I am looking for a crystal among 12 crystals that contain oxygen whose refractive index is 2.48, give or take 0.02. Each candidate is calculated separately with AM05 in VASP 6.6.1. Earlier calculations give the minimum direct gap for each candidate, as follows.

| candidate | structure | minimum direct gap (eV) |
|---|---|---|
| SrTiO3 | P4mm | 2.30 |
| TiSiO4 | F-43m | 4.27 |
| LaGaO3 | R-3c | 3.86 |
| BeO | P4_2/mnm | 7.19 |
| SrSiO3 | cubic perovskite | 3.63 |
| MgTiO3 | P4mm | 3.16 |
| Ca2SiO4 | I4/mmm | 5.12 |
| Sr2SiO4 | I4/mmm | 4.64 |
| Li2O | antifluorite | 5.32 |
| SiO2 | Pa-3 | 4.45 |
| Be4S3O | P-43m | 2.40 |
| HfGeO4 | I-4m2 | 3.32 |

Earlier results for crystals that contain oxygen show that those with a larger minimum direct gap mostly have a lower refractive index. This relation guides the choice among the candidates.

1. For MgTiO3, the first candidate, I get 2.02.
2. That is too low, so the next candidate should have a smaller minimum direct gap. I chose SrTiO3, whose minimum direct gap is 2.30 eV. It gives 2.48.

The result meets the target value 2.48, so this is the crystal I was looking for.